Using VASP at the r2SCAN level, I search for the pressure that brings the mean nearest-neighbour distance of HfNb2N3 (P2/m) to 2.1805 Å, with a tolerance of 0.0010 Å. The settings available to me were 0, 5, 10 and 15 GPa, and I have no results in between.

I start at 0 GPa and obtain 2.1987 Å.
At this point my result was too high. It is known that pressure usually brings the atoms closer together, so the next setting I chose was 5 GPa, and it yielded 2.1890 Å.
Drawing a straight line through the two most recent results, I place the target at about 9.4 GPa. The calculation at 10 GPa, the closest setting available, yields 2.1799 Å.
This matches the target of 2.1805 Å within the tolerance, so I stopped the search after three runs.